At which pressure does the mean nearest-neighbour distance of SiH9C3Cl (P2_1/m) reach 1.2115 Å? We allow a tolerance of 0.0005 Å and find the answer with HSE06+D3 calculations in VASP 6.6.1. Only the following settings are open to us for calculations: 0, 2, 4 and 8 GPa. Any answer must come from one of these.

As a starting point we choose 0 GPa, and the calculation gives 1.2178 Å. Let us use what we know from physics. The current value is too high, and pressure usually brings the atoms closer together. That points us toward 2 GPa, and the calculation gives 1.2145 Å.

The last two runs define a straight line, and that line reaches the target near 3.8 GPa. The closest setting on offer is 4 GPa. It gives 1.2118 Å. This is within the tolerance, so we stop. In total the search needed three runs.

The table below lists every run described above, in the order in which it was made.

```
pressure (GPa)  mean nearest-neighbour distance (Å)
0                                            1.2178
2                                            1.2145
4                                            1.2118
```